### Searching crystals that contain lithium for a chosen band gap

Which of 17 crystals that contain lithium has a band gap of 1.3 eV, within 0.3 eV? We calculate the band gap with PBEsol in ABINIT, one candidate at a time. For each candidate we already have the formation energy from previous calculations:

| candidate | structure | formation energy (eV/atom) |
|---|---|---|
| Li4ICl3 | Pm-3m | -1.695 |
| LiAu | I4_1/amd | -0.457 |
| LiAlO2 | R-3m | -2.810 |
| Li4YVO6 | C2 | -2.502 |
| LiSnNO | Pca2_1 | -0.973 |
| Li4Mg | C2/m | -0.023 |
| Li3AsO4 | Pmn2_1 | -1.970 |
| NaLiTa2S6 | Cmmm | -0.953 |
| LiAg2Sn | Heusler | -0.253 |
| BaLiH3 | cubic perovskite | -0.575 |
| LiAgTe | half-Heusler | -0.532 |
| Li2TiGeO5 | P4/nmm | -2.395 |
| Li2TiMoO6 | R3 | -2.447 |
| LiLuF4 | P2/c | -3.749 |
| Li2GeC | P6_3/mmc | 0.742 |
| LiPO3 | R-3c | -2.089 |
| LiTaF3 | R-3 | -2.431 |

For crystals that contain lithium, a higher formation energy has mostly gone together with a smaller band gap in earlier results, and this helps us decide which candidate to try.

A first calculation for Li2TiGeO5 gives 3.6 eV. That is too high. Moving to a higher formation energy, we take NaLiTa2S6, whose formation energy is -0.953 eV/atom. Its result is 0.0 eV. The linear estimate from the last two results is a formation energy of about -1.474 eV/atom. The closest remaining candidate is Li4ICl3, with -1.695 eV/atom, and it yields 5.3 eV. From a linear estimate, a formation energy of about -1.135 eV/atom should hit the target. Of the remaining crystals, LiSnNO is closest at -0.973 eV/atom, and its result is 1.5 eV. Since this is close enough to 1.3 eV, we have found the crystal and stop here after four runs.